## Finding the strain along [111] under uniaxial stress that gives SrLaTiFeO6 (F-43m) the wanted volume per atom

For SrLaTiFeO6 (F-43m), the volume per atom should come to 11.110 Å³, within 0.005 Å³, and the task is to find the strain along [111] under uniaxial stress that does this. Calculations are made with PBEsol in VASP. The calculations can be set up at -1.5, -0.75, 0 and +0.75 %, and at no other settings.

I start at 0 %, which gives 11.143 Å³. So far the result is too high. It is known that stretching a crystal usually gives it more volume. That points to -1.5 % as the next setting, and it gives 11.071 Å³. A linear estimate from the last two points puts the target near -0.69 %. I run at -0.75 %, the closest setting, and get 11.107 Å³. The target of 11.110 Å³ is now met within the tolerance, so the search ends after three runs.